## A target band gap among crystals of space group P2/m

Among 9 crystals of space group P2/m, we look for one with a band gap of 0.549 eV within 0.030 eV. optB88-vdW calculations in CP2K 2026.2 handle one candidate after the other. Before these calculations, we relax all crystal structures with PBEsol.

We already know the mean atomic mass of every candidate, as the following table shows.

\begin{tabular}{lr}
\hline
candidate & mean atomic mass (u) \\
\hline
ZrHf2TiN4 & 69.01 \\
HfNb2MoN4 & 64.53 \\
Sc5InN6 & 35.30 \\
Sc5AlN6 & 27.98 \\
LiPdPt3 & 139.72 \\
Sc5GaN6 & 31.55 \\
YSc5N6 & 33.14 \\
YAl5N6 & 25.65 \\
YSc2Al3N6 & 28.65 \\
\hline
\end{tabular}

In earlier results, crystals of space group P2/m whose mean atomic mass is higher mostly show a band gap that is smaller. The choice of candidates relies on this. First, we calculate ZrHf2TiN4 and obtain 0.000 eV. That is too low, so the next candidate has a lower mean atomic mass: Sc5InN6, at 35.30 u. It gives 0.549 eV. This crystal meets the target, and the search ends.